At what biaxial strain in the (001) plane is the mean nearest-neighbour distance of Ba3ZrSn2O9 (P4/mmm) 2.2375 Å, to within 0.0010 Å? We find out with rigid-ion Morse calculations in LAMMPS. Runs are possible only at -1.2, 0, +1.2 and +2.4 %.

The first try uses −1.2 % and yields 2.2264 Å. Because stretching a crystal usually moves its atoms apart, a value that is too low calls for a step toward +1.2 %. That run yields 2.2452 Å. A straight line through the last two results puts the target at roughly +0.2 %. At 0 %, the nearest setting available, the value is 2.2382 Å. This meets the target of 2.2375 Å within the tolerance, and the search stops.